## Target longitudinal speed of sound among crystals of two elements

The 10 crystals of two elements are searched for a longitudinal speed of sound of 7.85 km/s, within 0.20 km/s, by calculating one candidate at a time with PBE in SIESTA 5.4.2. For each candidate, the mean nearest-neighbour distance from earlier calculations is as follows.

| candidate | mean nearest-neighbour distance (Å) |
|---|---|
| AlPd (CsCl type) | 2.66 |
| MgTe (wurtzite) | 2.83 |
| RbF (rock salt) | 2.86 |
| AlPt3 (Cu3Au type) | 2.77 |
| NbRu3 (Cu3Au type) | 2.76 |
| Mg2Pt (antifluorite) | 2.73 |
| Pt3Sn (Cu3Au type) | 2.88 |
| ZrN (rock salt) | 2.30 |
| NbO2 (P4_2/mnm) | 2.03 |
| Mg3Al (Cu3Au type) | 3.11 |

In earlier results for crystals of two elements, the longitudinal speed of sound is mostly lower where the mean nearest-neighbour distance is larger. Candidates are chosen accordingly.

1. The first candidate is AlPd, with a longitudinal speed of sound of 5.26 km/s.
2. Too low. Next is ZrN, whose mean nearest-neighbour distance is smaller at 2.30 Å, giving 7.91 km/s.

This crystal meets the target 7.85 km/s within the tolerance and ends the search after two runs.